Screening of crystals that contain germanium with respect to shear modulus

For a set of 10 crystals that contain germanium, a candidate with a shear modulus of 64.38 GPa, within 1.00 GPa, was sought. The calculations were performed with CP2K 2026.2 and LDA, one candidate at a time.

For each candidate, the volume per atom obtained in earlier calculations is summarized in the table below.

| candidate | structure | volume per atom (Å³) |
|---|---|---|
| Ge2TeSe | Pm | 24.0 |
| Ge7C | R3 | 17.6 |
| CaGe2 | P6_3mc | 22.3 |
| Si7Ge | Pm | 19.8 |
| Ge4Sn | I-4m2 | 24.0 |
| GeC | P3m1 | 11.4 |
| SiGe2Pb | P3m1 | 24.7 |
| GeBi2Sb2Te7 | P-3m1 | 31.0 |
| Al2GeSe | I-42d | 23.0 |
| GeSnTe2 | P4/mmm | 28.1 |

The choice of the next candidate was based on earlier results for crystals that contain germanium, according to which a larger volume per atom is mostly accompanied by a lower shear modulus.

For Ge4Sn, the first candidate, the shear modulus was calculated as 44.53 GPa.

The value being below the target, the next candidate was CaGe2, which has a smaller volume per atom (22.3 Å³). It gave 38.31 GPa.

The value for CaGe2 runs against the assumed trend and lies further from the target, which shows that more than the volume per atom is involved. Further candidates were considered. A crystal with a smaller volume per atom was required, since the result was too low. For Si7Ge, with 19.8 Å³, the calculation yielded 64.21 GPa.

Agreement within the tolerance was thereby obtained, and the search among the crystals was ended after three runs.